**Search over biaxial strain in the (001) plane for a target mean nearest-neighbour distance in Pb4SeS3 (Pmmm)**

The task was to find the biaxial strain in the (001) plane at which the mean nearest-neighbour distance of Pb4SeS3 (Pmmm) reached 2.96 Å, within 0.01 Å. This was determined with PET-OMat-S calculations in UPET. Only the settings -3.6, -2.4, -1.2 and 0 % were available for runs.

Run one was done at 0 % and gave 3.01 Å. It was known that stretching a crystal usually moves its atoms apart. As the current value was too high, the search moved to -1.2 %, which gave 2.99 Å. The change was in the right direction but too small. A run further on, at -3.6 %, gave 2.92 Å. A straight-line estimate through the last two results gave roughly -2.2 %. Rounded to the nearest available setting, -2.4 %, this yielded 2.96 Å. That value lay within the tolerance, and the search was closed.